### Screening crystals of space group C2/m for a given formation energy

The question is which of 10 crystals of space group C2/m has a formation energy of -3.21 eV/atom, within 0.10 eV/atom. The formation energy was calculated for one candidate at a time, with SevenNet-0 in SevenNet 0.13.0.

From earlier calculations, the mean nearest-neighbour distance is already available for all candidates:

| candidate | mean nearest-neighbour distance (Å) |
|---|---|
| YScSi2O7 | 1.74 |
| Li2Au3Sn | 2.79 |
| LaYO3 | 2.32 |
| Pb6S5O | 2.80 |
| Ta5NbC6 | 2.23 |
| SiGeO4 | 1.82 |
| Y6ScInN8 | 2.40 |
| Al3InO6 | 1.84 |
| MnFe2CoNi8 | 2.48 |
| Y4SiO8 | 2.04 |

For crystals of space group C2/m, previous results indicate that the mean nearest-neighbour distance and the formation energy tend to rise together: where the mean nearest-neighbour distance is larger, the formation energy is mostly higher as well. This informs the order of candidates.

The first candidate is Li2Au3Sn, with a calculated formation energy of -0.43 eV/atom. The value is too high. Moving to a smaller mean nearest-neighbour distance, the next candidate was Y4SiO8, with 2.04 Å, and it gave -3.22 eV/atom. Y4SiO8 meets the target with -3.22 eV/atom, after two runs.